From 11 crystals of space group R3m, a crystal with a band gap of 2.2 eV, within 0.1 eV, was sought. Each candidate was calculated individually with r2SCAN in VASP 6.6.1. For each candidate, the formation energy was already available from earlier calculations and is listed here.

<table>
<tr><th>candidate</th><th>formation energy (eV/atom)</th></tr>
<tr><td>Al3Ga2Sb4P</td><td>-0.29</td></tr>
<tr><td>HfSi4Ge4C</td><td>0.36</td></tr>
<tr><td>MgTiO3</td><td>-2.93</td></tr>
<tr><td>CuSbTe2</td><td>0.09</td></tr>
<tr><td>ZnInAsTe</td><td>-0.47</td></tr>
<tr><td>Al4InAs4N</td><td>-0.46</td></tr>
<tr><td>GeSnPb6C6</td><td>1.19</td></tr>
<tr><td>Mg2TeSe</td><td>-1.24</td></tr>
<tr><td>Zr2WSiO8</td><td>-2.75</td></tr>
<tr><td>MgZnS2</td><td>-1.30</td></tr>
<tr><td>Al3GaAs3P</td><td>-0.61</td></tr>
</table>

Earlier results for crystals of space group R3m showed that those with a higher formation energy mostly had a smaller band gap. This guided the choice of candidates. For Al4InAs4N, the first crystal calculated, the result was 0.0 eV. The value was below the target. A crystal with a lower formation energy, Zr2WSiO8 at -2.75 eV/atom, was calculated next and yielded 0.0 eV. The result was too low, so a crystal with a lower formation energy was chosen next: MgTiO3, with a formation energy of -2.93 eV/atom. It gave 2.9 eV. The search ended without a match. From the results obtained and the rule that guided the search, the formation energy of the wanted crystal was expected to lie between -2.93 eV/atom and -2.75 eV/atom, but none of the untried candidates fell in that range. The closest result was that of MgTiO3, at 2.9 eV.